# Choice of the strain along [100] under uniaxial stress for a given volume per atom of Ta3NbO10 (P1)

Calculations with PET-OMat-S+D3(BJ) in UPET are used to find at which strain along [100] under uniaxial stress the volume per atom of Ta3NbO10 (P1) comes to 12.073 Å³, within 0.020 Å³. The choice of setting is limited to -3, -1.5, 0, +1.5 and +3 %.

A first calculation at 0 % yields 12.161 Å³. So far the value is too high. We know that stretching a crystal usually gives it more volume. The search therefore moves to −1.5 % and obtains 12.080 Å³. The target is met within the tolerance, and the search is complete.